## Going through films with (11-20) faces to match an ionisation energy

Here we have 14 films with (11-20) faces, and we want the one whose ionisation energy is 7.031 eV, give or take 0.080 eV. The ionisation energy of each candidate gets calculated with LDA in VASP, one after the other. Here is the band gap for every candidate, taken from earlier calculations:

```
candidate             crystal structure                   film  band gap (eV)
CdPbTe2(11-20)                     R-3m                  4.4 Å            0.9
ZnSiN2(11-20)                       R3m                  6.1 Å            1.5
Al2Ga2In2As5P(11-20)                  –  8 Å, P at the surface            1.0
SiGe2C(11-20)                       R3m                  3.5 Å            0.6
CaZrO3(11-20)                      P3m1                  5.3 Å            3.5
Cd5Te4S(11-20)                      R3m                  6.7 Å            1.4
YScAlN3(11-20)                     P3m1                  6.3 Å            1.3
Ga2SbP(11-20)                         –  8 Å, P at the surface            1.2
Zn2TeSe(11-20)                     P3m1                  6.1 Å            2.0
InSb(11-20)                    wurtzite                  9.1 Å            1.0
MgSiO3(11-20)                       R-3                  9.4 Å            3.7
Be2Cd2HgTe5(11-20)                  R3m                  4.3 Å            2.1
SnC(11-20)                     wurtzite        5.3 Å, H-capped            2.9
AlInO3(11-20)                       R3c                  7.7 Å            1.8
```

Earlier results for films with (11-20) faces show that those with a larger band gap mostly have a higher ionisation energy, so we use that to choose.

The first candidate is YScAlN3(11-20), and it gives 3.638 eV.

Below the target. Next is MgSiO3(11-20), whose band gap is larger at 3.7 eV, giving 7.014 eV.

This is the crystal that meets 7.031 eV, and we stop.